### How to find the strain along [0001] under uniaxial stress that gives Hf2CN (R-3m) a wanted Fermi velocity

Our question is simple to state: what strain along [0001] under uniaxial stress brings the Fermi velocity of Hf2CN (R-3m) to 9.25 ×10⁵ m/s, to within 0.02 ×10⁵ m/s? Calculations with vdW-DF-cx in SIESTA will tell us. The geometry of each crystal comes from an earlier relaxation with LDA, a separate method. Runs are available at 0, +1, +2 and +3 % and at no other settings.

Starting at 0 %, the calculation returns 9.36 ×10⁵ m/s. The value from the first run, made at the end of the range, is too high. The remaining settings all lie on one side, so +1 % comes next. It yields 9.26 ×10⁵ m/s. This result is close enough to the target, so the search stops after two runs.